We seek the biaxial strain in the (0001) plane that brings the density of SiO2 (P3_121) to 2.733 g/cm³, within 0.004 g/cm³, using non-SCC DFTB calculations in DFTB+ 25.1. Restriction: the setting is limited to -0.5, 0, +0.5 and +1 %.

The first run is at 0 % and gives 2.705 g/cm³. The value so far is too low. Since stretching a crystal usually lowers its density, the next setting is -0.5 %, on the side this indicates. It gives 2.732 g/cm³. This is close enough to the target, and the search ends here after two runs.